The shear strain between [001] and [100] at which Ga3InSb4 (Pmm2) reaches a set mean nearest-neighbour distance

The target is a mean nearest-neighbour distance of 2.654 Å for Ga3InSb4 (Pmm2), with a tolerance of 0.001 Å. The setting varied is the shear strain between [001] and [100]. Each run uses PET-OMAD-S in UPET 0.3.1. Calculations are available only at 0, +1.8, +3.6 and +5.4 %.

A first calculation at 0 % yields 2.667 Å.

The first run used an extreme setting. Its value was too high. Only settings on one side remain. The next run uses +3.6 %. It gives 2.660 Å.

The straight line through the last two points gives +6.7 %. The nearest possible setting is +5.4 %. There the value is 2.654 Å.

This is within the tolerance. The search ends here.

The table below lists all runs described above, in the order in which they were made.

| strain (%) | mean nearest-neighbour distance (Å) |
|---|---|
| 0 | 2.667 |
| 3.6 | 2.660 |
| 5.4 | 2.654 |